Suppose we need CsCdCl3 (cubic perovskite) with a volume per atom of 29.23 Å³, within 0.10 Å³. Which biaxial strain in the (001) plane achieves this? Calculations with r2SCAN in GPAW will tell. Calculations are available only at the following settings: 0, +1.5, +3 and +4.5 %.

To start, we try +1.5 %, which gives 29.53 Å³.

Recall that stretching a crystal usually gives it more volume. The value so far being too high, the next run takes 0 %, and the result is 28.95 Å³. Here the search ends without success. The results for 0 % and +1.5 %, two neighbouring settings, bracket the target of 29.23 Å³, and neither is close enough. We report 0 % as the closest, with 28.95 Å³. A straight line between the two would reach the target at about +0.7 %.